# Searching over the biaxial strain in the (100) plane for a wanted volume per atom in Cd4Te3Se (Cm)

The question is at what biaxial strain in the (100) plane the volume per atom of Cd4Te3Se (Cm) equals 35.52 Å³, give or take 0.10 Å³. Each run is a PET-OMat-S calculation in UPET. Keep in mind that runs are restricted to -2.4, -1.2, 0, +1.2 and +2.4 %.

Run one is at 0 % and yields 34.70 Å³. So far the result is too low. We know that stretching a crystal usually gives it more volume. That points to +2.4 %, which gives 35.75 Å³. Since the target falls between 0 % and +2.4 %, we try +1.2 %, in between, and get 35.21 Å³. Between +1.2 % and +2.4 % there are no other settings, and the target of 35.52 Å³ lies between their results. Neither result is within the tolerance, so no setting fits. The best we have is +2.4 %, giving 35.75 Å³. A linear estimate places the target near +1.9 %.

The table below lists every run so far, earliest first.

```
strain (%)  volume per atom (Å³)
0                          34.70
2.4                        35.75
1.2                        35.21
```